Here is a search problem. Which of these 13 crystals of space group P2/m has a mean nearest-neighbour distance of 2.677 Å to within 0.030 Å? We answer it with UPET at the PET-OMat-S level, one candidate after another. Each candidate's mean atomic mass is known in advance and listed here.

```
candidate	mean atomic mass (u)
Co2NiRuSi8	41.86
TiTa3O8	59.89
TiAl4Mo	41.96
TiNbCu2	66.97
LaAlInAu3	145.27
CoOsSb4	122.70
Hf2TiN3	74.48
InCuAu2Sn4	130.89
Co2Cu	60.47
Co3Ni	58.87
BaSrCd4Sb4	116.16
FeCoSb4	100.30
MnFe3	55.62
```

This trend holds for crystals of space group P2/m in earlier results: a higher mean atomic mass mostly comes with a larger mean nearest-neighbour distance. It helps us decide which candidate to try. Starting with BaSrCd4Sb4, we get 3.037 Å. Since the result exceeds the target, the next candidate has a lower mean atomic mass. This is TiNbCu2 (66.97 u), which gives 2.673 Å. This crystal meets the target, and we have found it after two runs.